Question: what biaxial strain in the (0001) plane gives SiC (P6_3mc) a volume per atom of 10.425 Å³, within 0.020 Å³? The runs below use Vashishta as implemented in LAMMPS. I can run calculations only at the following settings: -1.6, -0.8, 0, +0.8 and +1.6 %.

Run one, at 0 %: 10.312 Å³.

So far the result is too low. Because stretching a crystal usually gives it more volume, the next run used +1.6 %. It gives 10.529 Å³.

A straight line through the last two runs reaches the target at about +0.83 %. The nearest available setting is +0.8 %, which gives 10.420 Å³.

That is within the tolerance, so the search ends here.